### Searching crystals of space group R-3m for a target maximum zone-centre phonon frequency without LO shift

Target: a maximum zone-centre phonon frequency without LO shift of 148.5 cm⁻¹ ± 30.0 cm⁻¹, among 12 crystals of space group R-3m. Each maximum zone-centre phonon frequency without LO shift is calculated individually with SevenNet-l3i5 in SevenNet.

For all candidates, the mean atomic mass is known in advance:

```
candidate   mean atomic mass (u)
K4ZnP2                        41
Re2W3                        185
CoIrSi4                       61
Ba3W2O8                       70
NaTaP2                        66
Au2C3I                        93
InFe6Si                       60
HgPt6Sn                      186
Rh3Ge2Se2                     87
Mg2AlGa3O8                    29
Mg2Al3InO8                    27
In2AuPtGe2                   128
```

Earlier results for crystals of space group R-3m show that those with a higher mean atomic mass mostly have a lower maximum zone-centre phonon frequency without LO shift. This guides the choice of the next candidate.

The search begins with Mg2AlGa3O8, whose maximum zone-centre phonon frequency without LO shift is 662.2 cm⁻¹. The result is above the target. We move to a higher mean atomic mass and try Re2W3 (185 u), which gives 190.2 cm⁻¹. Since the value is too high, we choose HgPt6Sn, whose mean atomic mass is higher at 186 u. The result is 173.5 cm⁻¹. This is the crystal the search was looking for.